Finding the biaxial strain in the (0001) plane at which HfSn2 (P6_222) reaches a target volume per atom

Calculations with PBE in CP2K were used to determine the biaxial strain in the (0001) plane at which HfSn2 (P6_222) attains a volume per atom of 23.41 Å³, within 0.09 Å³. Only the settings -1.2, 0, +1.2 and +2.4 % are accessible in the present set of runs.

At +2.4 %, the initial calculation yields 24.13 Å³. At this stage the result was too high. It is known that stretching a crystal usually gives it more volume, so +1.2 % was chosen next, giving 23.66 Å³. Linear estimation from the last two results places the target near +0.6 %, so we ran 0 %, which yields 23.19 Å³. Neither 0 % nor +1.2 %, which are neighbouring settings, gives a result within the tolerance, although the target of 23.41 Å³ lies between their values. The closest result is that of 0 %, namely 23.19 Å³. A linear estimate between the two points gives about +0.6 %.